Among 15 crystals of space group R3m, a crystal is sought whose volume per atom is 23.94 Å³, to within 0.60 Å³. For this purpose the volume per atom is calculated candidate by candidate with PBE using the unnamed code. The table below lists the known mean atomic mass of each candidate.

| candidate | mean atomic mass (u) |
|---|---|
| Be2Te | 48.54 |
| LiCl | 21.20 |
| SnAs2 | 89.52 |
| Ta2SiO3 | 73.00 |
| SiC | 20.05 |
| TiMoSi6 | 39.04 |
| Na3YbGeSe | 65.60 |
| Ge3P5 | 46.59 |
| Al2Cu | 39.17 |
| Li3GeN | 21.49 |
| KSi2 | 31.76 |
| Ti2PtTe3 | 112.27 |
| Na3TlTe2 | 88.09 |
| Y3ScO6 | 40.77 |
| Mg5Te2 | 53.82 |

The choice is guided by a trend seen in earlier results for crystals of space group R3m: among them, a higher mean atomic mass mostly goes with a larger volume per atom.

A value of 16.75 Å³ results for Be2Te, the first candidate. This result is too low, so a crystal with a higher mean atomic mass is taken next: Ta2SiO3, with a mean atomic mass of 73.00 u. It gives 13.48 Å³. Against the expectation from the rule of thumb, the value for Ta2SiO3 lies further from the target. It follows that the mean atomic mass is not all that matters, and further candidates are examined. To raise the result, a crystal with a higher mean atomic mass is required, and SnAs2, with 89.52 u, is selected. It gives 24.27 Å³. Since this value lies within the tolerance, the crystal is identified as the one that was sought, three runs having been made in all.